### Finding the biaxial strain in the (10-10) plane that gives Al3As2P (P3m1) a target strain normal to the plane

At which biaxial strain in the (10-10) plane does the strain normal to the plane of Al3As2P (P3m1) come to −0.6 %, within 0.1 %? To answer this, PET-OMat-S+D3(BJ) calculations are run in UPET at several settings. Runs are available only at the following settings: -2, -1, +1 and +2 %.

The starting point is +2 %, and the result there is −1.3 %.

Because a crystal that is stretched in a plane usually gets thinner across it, and the value so far is too low, the workflow moves to +1 %. This run gives −0.7 %.

That is close enough to the target of −0.6 %, and the search stops after two runs.